The task is to find the share of Se replaced by Te that gives CdSe (zinc blende) a lattice parameter a of 6.406 Å. The result may differ from the target by 0.020 Å. Each run uses PBE in Quantum ESPRESSO 7.5. Calculations are available only at 0, 25, 50, 75 and 100 %.

We begin with a run at 75 %. This gives 6.523 Å. This value is too high. One run does not show which way to go. A second run is therefore made at 100 %. It gives 6.630 Å.

A straight line through the two latest runs suggests about 48 %. The run is made at 50 %, the closest available setting. It gives 6.415 Å. The result falls inside the tolerance. The search is complete.

The runs described above are summarized in the next table. Their order is the order in which they were made.

```
share replaced (%)  a (Å)
75                  6.523
100                 6.630
50                  6.415
```